At which share of Hf replaced by Si does the lattice parameter c of HfO2 (rutile) come to 2.972 Å? The tolerance is 0.030 Å. To answer this, I ran r2SCAN calculations in the unnamed plane-wave code. Runs are possible only at the following settings: 0, 25, 50, 75 and 100 %.

The search begins at 100 %. Here the result is 2.669 Å. The first result, taken at the outermost setting, was under the target. The search can only move one way from there, so 75 % followed, giving 2.843 Å.

A linear estimate from the last two runs puts the target near 56 %. The closest setting I can use is 50 %. The result there is 2.988 Å. The result matches 2.972 Å within the tolerance. So the search stops after three runs.